The biaxial strain in the (100) plane at which the minimum direct gap of BaSn2PbO6 (Amm2) reaches 2.709 eV, within 0.040 eV, is determined from r2SCAN calculations performed with VASP 6.6.1. Only the settings -4.5, -3, -1.5 and 0 % were accessible to the calculations.

The search is started at 0 %, where 2.483 eV is obtained.

The value from the first run at an extreme setting was found to be too low, which left settings on one side only. −3 % was taken next and gave 2.960 eV.

From a straight line through the two most recent results, the target is expected at about −1.4 %. At −1.5 %, the nearest available setting, 2.723 eV is obtained.

The target of 2.709 eV is thus met within the tolerance, and no further runs were required.